## Matching a set mean nearest-neighbour distance within a group of crystals of space group C2/m

Among 15 crystals of space group C2/m, one with a mean nearest-neighbour distance of 2.82 Å (tolerance 0.04 Å) is sought. Each candidate is calculated in turn with PBEsol in the unnamed plane-wave code. Each candidate's mean atomic mass is known beforehand and given below.

| candidate | mean atomic mass (u) |
|---|---|
| NaMgGa8 | 60.51 |
| Sc2GaIn2N5 | 45.93 |
| Sn5PbS6 | 82.76 |
| InCuSe2 | 84.08 |
| Li3Al2GaO6 | 20.04 |
| MgAl5 | 26.54 |
| Zn2Cu5O7 | 40.03 |
| TiV3O8 | 27.39 |
| LaCO | 55.64 |
| Si4Ge | 36.99 |
| Nb2AlN3 | 42.47 |
| Sr3Ru2S7 | 57.45 |
| Sc3Al2BN6 | 23.64 |
| LaY2Cu3O6 | 50.28 |
| Nb2S5 | 49.44 |

For crystals of space group C2/m, earlier results link a higher mean atomic mass mostly to a larger mean nearest-neighbour distance. The next candidate is picked accordingly.

Sc2GaIn2N5 comes first and yields 2.20 Å. Below the target, so a higher mean atomic mass is needed: Sn5PbS6, at 82.76 u, gives 2.85 Å. So this crystal is the one sought.